Matching of a target density within a set of crystals of space group P6_3/mmc

A density of 1.0 g/cm³, within 0.2 g/cm³, is sought among 8 crystals of space group P6_3/mmc. For this purpose, the candidates are calculated individually with VASP at the PBEsol level. For all candidates, the mean atomic mass is available beforehand. The values are listed below.

```
candidate,mean atomic mass (u)
CaO,28.04
ZnO,40.69
Ti3Si,42.92
Ti2O,37.24
Na,22.99
Os,190.23
SbS2,61.96
Ca,40.08
```

Among crystals of space group P6_3/mmc, earlier results indicate that the density is mostly higher where the mean atomic mass is higher. This trend was used in selecting candidates.

1. For ZnO, the first candidate, the density is calculated to be 5.9 g/cm³.
2. Since the value is too high, the search moves to a lower mean atomic mass. For Na, with 22.99 u, 1.1 g/cm³ is obtained.

As this value lies within the tolerance of the target, the search among the crystals was concluded with this candidate.